For SiC (zinc blende), we look for the pressure that gives a maximum zone-centre phonon frequency without LO shift of 845.6 cm⁻¹ within 3.0 cm⁻¹. Each run is a calculation with PBEsol in Quantum ESPRESSO. Calculations can be carried out only at the following settings: 0, 5, 10 and 15 GPa.

The run at 0 GPa serves as a starting point and gives 789.0 cm⁻¹. An extreme setting was tried first. Its result falls short of the target, which leaves settings on one side only. Next: 10 GPa, with 826.9 cm⁻¹. According to a straight line through the last two points, the target lies at roughly 14.9 GPa. At 15 GPa, the nearest available setting, the value is 844.4 cm⁻¹. This result lies within the tolerance of the target, and the search ends here.